This part of the report searches for the biaxial strain in the (110) plane that gives SrTe (rock salt) a density of 4.80 g/cm³, within 0.01 g/cm³, based on calculations with PBEsol in Quantum ESPRESSO 7.5. Only the settings -1.2, 0, +1.2 and +2.4 % were available for the runs.

A first run was made at 0 % and gave 4.96 g/cm³. It is known that stretching a crystal usually lowers its density. As the current value was too high, this pointed towards +1.2 %, and that run returned 4.88 g/cm³.

A straight line through the last two runs reaches the target at about +2.4 %, so the next run was made at the nearest available setting, +2.4 %, which gives 4.80 g/cm³. Finally, +2.4 % gives 4.80 g/cm³, meeting the target of 4.80 g/cm³ after three runs.

All the runs discussed so far are summarised below in the sequence in which they were performed.

```
strain (%)	density (g/cm³)
0	4.96
1.2	4.88
2.4	4.80
```